The biaxial strain in the (0001) plane at which Al2O3 (R-3c) reaches a target in-plane stress

We want to find the biaxial strain in the (0001) plane at which the in-plane stress of Al2O3 (R-3c) reaches 5.09 GPa, within 1.00 GPa. We answer this with calculations using PBE+D3 in CP2K 2026.2. The runs are limited to -2, -1, +1 and +2 %.

We start at +2 %. The result is 10.51 GPa.

The result was too high, so the setting had to change. From physics, more stretching needs more tensile stress. This points to +1 %, which gave 5.45 GPa.

This is within the tolerance, and the search is finished.